The task is to find the biaxial strain in the (0001) plane at which the maximum zone-centre phonon frequency without LO shift of ZnSnO3 (R3m) reaches 578.52 cm⁻¹, within 1.00 cm⁻¹. This is determined by calculations with PET-MAD-S 1.6+D3(BJ) in UPET 0.3.1. Calculations are available only at the following settings: -1.2, 0, +1.2 and +2.4 %.

The search starts at 0 %, with a result of 600.11 cm⁻¹.

The value lies above the target. To fix the direction, a further run at +2.4 % is made. It gives 578.44 cm⁻¹.

This is within the tolerance, and the search ends.

Interpolated between the calculated settings, the point at which the value equals 578.52 cm⁻¹ lies at about +2.39 %.